This memo reports a search among 8 crystals of three elements for one with a net spin moment per atom of 0.29 μB, to within 0.03 μB. Candidates are calculated one after another with RPBE using the unnamed plane-wave code. From earlier calculations, the mean nearest-neighbour distance of each candidate is:

```json
[
  {"candidate": "NiPt2Ru", "structure": "P4/mmm", "mean nearest-neighbour distance (Å)": 2.664},
  {"candidate": "FeCo2Si", "structure": "Heusler", "mean nearest-neighbour distance (Å)": 2.457},
  {"candidate": "Ni2AgIr3", "structure": "P3m1", "mean nearest-neighbour distance (Å)": 2.611},
  {"candidate": "Ni2CuIr3", "structure": "P3m1", "mean nearest-neighbour distance (Å)": 2.609},
  {"candidate": "TiAlCo2", "structure": "P4/mmm", "mean nearest-neighbour distance (Å)": 2.550},
  {"candidate": "VCo2Si", "structure": "Heusler", "mean nearest-neighbour distance (Å)": 2.474},
  {"candidate": "CrCo2Si", "structure": "Heusler", "mean nearest-neighbour distance (Å)": 2.458},
  {"candidate": "NiAg2Ru", "structure": "P4/mmm", "mean nearest-neighbour distance (Å)": 2.740}
]
```

Earlier results for crystals of three elements show that those with a larger mean nearest-neighbour distance mostly have a smaller net spin moment per atom. This guides the choice of candidates.

1. Run 1: CrCo2Si, with 1.00 μB.
2. Too high. Moving to a larger mean nearest-neighbour distance, the next candidate is Ni2AgIr3 (2.611 Å), which gives 0.31 μB.

That matches the target of 0.29 μB, and the search ends after two runs.